I used PBEsol in VASP 6.6.1 to find which of 9 crystals of space group P3m1 that contain selenium reaches a basal-plane lattice thermal conductivity at 300 K of 16.5 W/(m K). The tolerance was 0.4 W/(m K), and each run covered one candidate. Here is the Debye temperature of each candidate, taken from earlier calculations.

| candidate | elastic Debye temperature (K) |
|---|---|
| MgZn3Se4 | 258.7 |
| Cd2HgSe3 | 166.0 |
| MgBeSe2 | 300.1 |
| Mg2SeS | 281.0 |
| InCuSe2 | 206.8 |
| MgCdSeS | 225.7 |
| MgCd2Se3 | 195.7 |
| Cd2SeS | 195.9 |
| MgZn2TeSe2 | 231.8 |

Earlier results for crystals of space group P3m1 that contain selenium show that those with a higher Debye temperature mostly have a higher basal-plane lattice thermal conductivity at 300 K. I used that to choose among the candidates.

Cd2HgSe3 came first. Its basal-plane lattice thermal conductivity at 300 K is 2.4 W/(m K). The value is too low. Next came MgBeSe2, with a higher Debye temperature of 300.1 K. That gives 16.7 W/(m K). This is the one. The search among the crystals stops here.